On the pressure required for a chosen band gap in BaTi2PbO6 (Amm2)

This search looks for the pressure at which the band gap of BaTi2PbO6 (Amm2) equals 1.76 eV, with a tolerance of 0.02 eV. The calculations are done with PBEsol in VASP. The accessible settings are limited to 0, 5, 10 and 20 GPa.

At 0 GPa, the starting point, the result is 2.21 eV. A value too high at the extreme setting leaves settings on one side only. Of these, 10 GPa comes next. Its result is 1.89 eV. The value moved toward the target without reaching it, so the search continues to 20 GPa. There the result is 1.76 eV. This meets the tolerance. The search is complete.